At which biaxial strain in the (10-10) plane does the volume per atom of AlGaO3 (R32) come to 9.00 Å³, within 0.02 Å³? Runs with PBE+SOC in the unnamed plane-wave code were made to find out. Only the settings -3.6, -2.4, -1.2 and 0 % were available for the runs.

A first run at 0 % gave 9.40 Å³. Because stretching a crystal usually gives it more volume and the value so far was too high, the setting -1.2 % was tried next. It gave 9.26 Å³. The last two runs, joined by a straight line, met the target near -3.4 %. The next run used -3.6 %, as near as was available, and gave 8.99 Å³. This was close enough to 9.00 Å³, and the search was closed after three runs.